Question: at what biaxial strain in the (110) plane is the minimum optical phonon frequency of MgTlH3 (cubic perovskite) equal to 67.02 cm⁻¹, within 3.00 cm⁻¹? Method: PBE calculations with VASP 6.6.1. Only the settings 0, +1, +2 and +3 % are available for runs.

The search begins at 0 %, which gives 77.33 cm⁻¹. The first result, taken at an end of the range, was too high. That leaves settings on one side only, so we go on with +1 %, which yields 65.60 cm⁻¹. That is close enough to the target of 67.02 cm⁻¹, and we are done after two runs. Between the runs, exactly 67.02 cm⁻¹ would lie at about +0.88 %, by interpolation.